A screen of crystals of space group C2/c by minimum direct gap

The target is a minimum direct gap of 3.71 eV, within 0.10 eV. There are 9 crystals of space group C2/c to choose from. Candidates are calculated one by one, using r2SCAN in GPAW 26.7.0. Before these calculations, the structures were relaxed. The method for that step was PBEsol. The table lists the mean atomic mass of each candidate. These values are already known.

| candidate | mean atomic mass (u) |
|---|---|
| NaSi | 25.5 |
| Ba2HgO3 | 87.2 |
| KFeSe2 | 63.2 |
| NaVO3 | 24.4 |
| TiGe2O6 | 32.1 |
| Ba2ZnO3 | 64.7 |
| SnO2 | 50.2 |
| KFeTe2 | 87.5 |
| Cu2PbO2 | 73.3 |

For crystals of space group C2/c, earlier results link two properties. When the mean atomic mass is higher, the minimum direct gap is mostly smaller. The search follows this trend.

The search begins with KFeTe2. The minimum direct gap is 0.76 eV.

That is too low. So the next crystal should have a lower mean atomic mass. The choice is NaSi, with a mean atomic mass of 25.5 u. It gives 1.63 eV.

This lies below the target. A lower mean atomic mass should help. NaVO3 is taken next, with a mean atomic mass of 24.4 u. The result is 3.63 eV.

The value lies within the tolerance. The crystal we wanted has been found.